At which share of In replaced by Al does In4Sb3N (P-43m) have a mean nearest-neighbour distance of 2.2842 Å, to within 0.0100 Å? We address this with r2SCAN calculations in VASP. The set of possible settings was limited to 0, 25, 50, 75 and 100 %.

We begin at 0 %. The result is 2.4768 Å.
Since the first setting lies at one end of the range, a result that is too high leaves only one side open. The search moves to 50 %. This run gives 2.3196 Å.
The last change helped but was not enough. The next setting is 100 %, which gives 2.2506 Å.
The last two runs suggest, on a straight line, a setting of about 76 %. The closest available choice is 75 %, which gives 2.2788 Å.
The tolerance is met, and the search stops after four runs.